Finding a crystal with a given effective hole mass among crystals of two elements

We have 11 crystals of two elements. We want one with an effective hole mass of 3.1 mₑ, give or take 0.1 mₑ. Each candidate is calculated separately with LDA in GPAW. All structures had already been relaxed with PBE+D3(BJ). The values here were calculated on those structures.

From earlier calculations, we already know the band gap of each candidate. Here they are.

```json
[
  {"candidate": "GaS (P6_3/mmc)", "band gap (eV)": 1.41},
  {"candidate": "As2S3 (P-1)", "band gap (eV)": 1.40},
  {"candidate": "HgTe (P3_221)", "band gap (eV)": 0.39},
  {"candidate": "BiI3 (P-31m)", "band gap (eV)": 2.01},
  {"candidate": "BeBr2 (Ibam)", "band gap (eV)": 4.95},
  {"candidate": "NiCl2 (R-3m)", "band gap (eV)": 0.57},
  {"candidate": "MoSe2 (R3m)", "band gap (eV)": 0.68},
  {"candidate": "PbI2 (CdI2 type)", "band gap (eV)": 1.98},
  {"candidate": "BiBr3 (P-31m)", "band gap (eV)": 2.41},
  {"candidate": "CdCl2 (Ibam)", "band gap (eV)": 2.79},
  {"candidate": "BeCl2 (Ibam)", "band gap (eV)": 6.18}
]
```

Among crystals of two elements, earlier results link the two properties. A larger band gap mostly comes with a larger effective hole mass. That guides the next choice.

1. The first candidate is NiCl2. Its effective hole mass comes out at 1.2 mₑ.
2. The value is below the target. Next comes a crystal with a larger band gap: BeBr2, at 4.95 eV. Its result is 2.6 mₑ.
3. Too low. We move to BeCl2, whose band gap is larger at 6.18 eV. That gives 3.1 mₑ.

This is close enough to 3.1 mₑ. So this crystal is the one we wanted.